# Finding the pressure that gives ZnGeB4 (Pmmm) the wanted lattice parameter a

Using VASP with PBEsol, we search for the pressure at which the lattice parameter a of ZnGeB4 (Pmmm) comes to 3.042 Å within 0.002 Å. The choice is restricted to the settings 0, 3, 6 and 9 GPa, since runs are possible at these values only.

The search begins at 6 GPa, with a result of 3.020 Å.

It is well established that pressure usually shortens the lattice parameters. With the current value too low, the sensible next choice is 0 GPa, and it yields 3.042 Å.

Since this lies within the tolerance, no further runs are needed.